Here the question is which of 14 crystals that contain sulfur has a minimum direct gap of 1.434 eV, within 0.060 eV. To answer it, I calculate the minimum direct gap with r2SCANh in VASP, one crystal at a time. The crystal structures used here had already been relaxed with PBE+D3(BJ).

The table below gives the mean atomic mass of each candidate, which is known in advance.

\begin{tabular}{lr}
\hline
candidate & mean atomic mass (u) \\
\hline
SnS2 (Pa-3) & 60.94 \\
Al2SeS (R3m) & 41.25 \\
Ga2SeS (R3m) & 62.62 \\
WS2 (R3m) & 82.65 \\
In2SeS (R3m) & 85.17 \\
GeSn3Se3S5 (Pm) & 68.83 \\
GaIn3Se2S2 (P3m1) & 79.53 \\
PtSn3Se3S5 (Pm) & 79.04 \\
MoS2 (R3m) & 53.36 \\
Mo4Te2Se3S3 (P3m1) & 81.01 \\
SnS2 (CdI2 type) & 60.94 \\
SnS2 (P6\_3mc) & 60.94 \\
SnS2 (Fd-3m) & 60.94 \\
GaS (R-3m) & 50.89 \\
\hline
\end{tabular}

I choose the next candidate using a trend from earlier results: in crystals that contain sulfur, a higher mean atomic mass mostly comes with a smaller minimum direct gap.

The first candidate is WS2. Its minimum direct gap comes out as 2.516 eV.

That is too high, so I turn to a crystal with a higher mean atomic mass: In2SeS, whose mean atomic mass is 85.17 u. It gives 1.376 eV.

So this is the crystal the search was after, and I stop here.